To find at which biaxial strain in the (001) plane the in-plane stress of LiI (rock salt) comes to -0.817 GPa, within 0.060 GPa, we ran calculations with CHGNet 0.3.0+D3(BJ) in the chgnet package. The available settings are limited to -1.5, -0.75, +0.75 and +1.5 %, and no runs are possible between or beyond them.

Starting at +1.5 %, the calculation gives 0.456 GPa. With the result too high, the choice of the next setting follows from the fact that more stretching needs more tensile stress. Running -0.75 % gives -0.431 GPa. The straight line through the last two points crosses the target at about -1.73 %. Running at -1.5 %, the closest available setting, gives -0.786 GPa. This meets the target: at -1.5 %, the value is -0.786 GPa. In total, three runs were needed.